## A search over the pressure for the lattice parameter c of LiCuO2 (C2/m)

At which pressure does the lattice parameter c of LiCuO2 (C2/m) come to 5.571 Å, within 0.006 Å? This is determined here with optB88-vdW calculations carried out in SIESTA 5.4.2. For this question, the available settings are 0, 2.5, 5 and 10 GPa. Runs at any setting in between cannot be made.

The initial run is made at 10 GPa and gives 5.488 Å. Pressure usually shortens the lattice parameters, as is known from physics. With the current value too low, this fixes the side on which the next setting lies, and 5 GPa was therefore run. Its result was 5.558 Å. This moved towards the target without reaching it. Continuing in the same direction, a run at 2.5 GPa gives 5.589 Å. Between the neighbouring settings 2.5 GPa and 5 GPa, the result passes through the target of 5.571 Å, but neither setting itself lies within the tolerance. A straight line between their results suggests the target would be reached at about 4.0 GPa. The closest actual result is that of 5 GPa, namely 5.558 Å.